## Screening crystals that contain tantalum by volume per atom

Task: among 15 crystals that contain tantalum, find one with a volume per atom of 16.7 Å³, within 0.3 Å³. Each candidate is calculated separately with PET-OMat-S in UPET. The mean atomic mass of each candidate is already known and is listed below:

```
candidate           mean atomic mass (u)
TaPt (P4/nmm)                      188.0
TiTaC (P3m1)                        80.3
Ta3Nb3P2N4 (P1)                     78.3
TiTaVC2 (R3m)                       60.8
TaFe3 (Fm-3m)                       87.1
Ta2VW3C6 (Cm)                       86.4
BaSrTa2O6 (P4/mmm)                  68.3
Li2TaCo3O8 (R-3m)                   35.7
MgTaHg6 (P-6m2)                    176.1
TiTa (P3m1)                        114.4
TaV2WC4 (C2/m)                      64.3
Ta3AlCo8 (C2/m)                     86.8
TaAl (P4/mmm)                      104.0
LiTa3 (Pm-3n)                      137.4
TaNb7C2N2 (Pm)                      73.6
```

The choice is guided by earlier results for crystals that contain tantalum, where a larger volume per atom is mostly found together with a higher mean atomic mass. First, TiTaVC2 is calculated, giving 11.8 Å³. Since the result is too low, we pick a crystal with a higher mean atomic mass, namely LiTa3 (137.4 u), and get 17.2 Å³. Drawing a straight line through the last two results gives a mean atomic mass of about 130.3 u. The closest remaining candidate is TiTa, at 114.4 u, which gives 18.0 Å³. Against the rule of thumb, TiTa takes the result further from the target. Clearly mean atomic mass is not the only factor, and the search continues. With the value above the target, TaAl is chosen for its lower mean atomic mass of 104.0 u. It yields 16.8 Å³. Here the search ends, since this is the crystal we wanted.